This memo tracks a search on Al3Ga3WO12 (R3). The pressure is varied until the lattice parameter a is 8.685 Å within 0.006 Å. All runs use PBEsol in VASP 6.6.1. The calculations cover 0, 3, 6 and 9 GPa. No other settings are available.

Run 1 at 0 GPa gives 8.762 Å.

The value so far is too high. Since pressure usually shortens the lattice parameters, the next setting is 6 GPa. It gives 8.683 Å.

This falls within the tolerance, and the search is done.